On the pressure at which LaNi2Sn2 (I4/mmm) attains a set volume per atom

At which pressure does the volume per atom of LaNi2Sn2 (I4/mmm) come to 19.9 Å³, within 0.1 Å³? Calculations with PBEsol, run in VASP 6.6.1, are used to answer this. Runs can be performed at the following settings only: 0, 2, 4 and 8 GPa.

First, 0 GPa is tried, giving 20.3 Å³. So far the result is too high. It is known that pressure lowers the volume per atom. The next setting was therefore 2 GPa, which gave 19.9 Å³. This result lies within the tolerance, so no further runs are needed. Total: two runs.